Locating the biaxial strain in the (11-20) plane at which InCuO2 (R-3m) attains a target mean nearest-neighbour distance

Calculations with SevenNet-l3i5, performed in SevenNet, are used to determine the biaxial strain in the (11-20) plane at which the mean nearest-neighbour distance of InCuO2 (R-3m) equals 1.955 Å to within 0.002 Å. Calculations are available only at the following settings: -1.6, -0.8, 0, +0.8 and +1.6 %.

The first run, at 0 %, gives 1.938 Å. The result up to this point is too low. Given that stretching a crystal usually moves its atoms apart, the setting +1.6 % is examined next. It gives 1.955 Å. The result lies within the tolerance, so the search is concluded.